Task: search 14 crystals that contain nickel for a maximum zone-centre phonon frequency without LO shift of 252.5 cm⁻¹ within 2.0 cm⁻¹, running EAM in LAMMPS for one candidate at a time. Below, volume per atom for each candidate, taken from earlier calculations.

```
candidate          volume per atom (Å³)
Fe8CoNi3 (P-3m1)                  11.43
Fe2CoNi4Pt (Pmmm)                 11.34
Fe2NiPdPt2 (Cm)                   12.84
NiAg3 (P-6m2)                     15.90
Ni2PdPt (Pmm2)                    12.74
Fe2NiPt (I4/mmm)                  11.78
Fe2Co3Ni (P3m1)                   11.27
Ni3Cu5 (P2/m)                     11.63
FeCoNi2 (Cmmm)                    11.10
Fe2Co3Ni3 (P-4m2)                 11.18
Fe2Ni3 (Immm)                     11.21
CoNiCu (Cm)                       11.34
CoNi2Pt (R3m)                     11.91
CoNiCu (P3m1)                     11.26
```

Earlier results for crystals that contain nickel show volume per atom and maximum zone-centre phonon frequency without LO shift mostly moving in opposite directions: a larger volume per atom, a lower maximum zone-centre phonon frequency without LO shift. The next candidate is chosen accordingly. The search begins with Fe2CoNi4Pt, giving 302.4 cm⁻¹. Too high, so the next pick has a larger volume per atom: Fe2NiPdPt2, 12.84 Å³, giving 251.3 cm⁻¹. The search ends here: this crystal is the one sought, after two runs.